This search determines the share of P replaced by Br that brings the gap between filled and empty levels of ZnSnP2 (I-42d) to -0.01 eV (tolerance 0.03 eV). Each run is a PBEsol calculation in the unnamed plane-wave code. Runs are available only at 0, 5, 12.5 and 25 %.

At 0 %, the starting point, the result is 0.80 eV. The starting run, at the edge of the range, returned a value above the target. This leaves settings on a single side. The run with 5 % follows and yields 0.48 eV. A straight line through the last two runs reaches the target at about 12.7 %. The nearest available setting, 12.5 %, gives 0.08 eV. The step helped but did not suffice. At 25 %, further along, the result is 0.00 eV. The search is complete after four runs, since this value is within the tolerance.